The question was at which share of S replaced by Se the mean nearest-neighbour distance of Mo2TeS3 (single layer) reaches 2.440 Å, within 0.005 Å. I answered it with PBEsol calculations in Quantum ESPRESSO 7.5. The setup allows runs at 0, 33.3, 66.7 and 100 %, but not at any other setting.

I started at 66.7 %, which gave 2.485 Å. The value was above the target, so I added a run at 33.3 % to see the direction. That gave 2.460 Å.

A straight line through the last two runs reaches the target at about 7 %. The nearest setting available is 0 %, which gave 2.439 Å. This lands close enough to the target of 2.440 Å, and the search ended after three runs.

The table that follows lists the same runs again, in the order in which they were made.

| share replaced (%) | mean nearest-neighbour distance (Å) |
|---|---|
| 66.7 | 2.485 |
| 33.3 | 2.460 |
| 0 | 2.439 |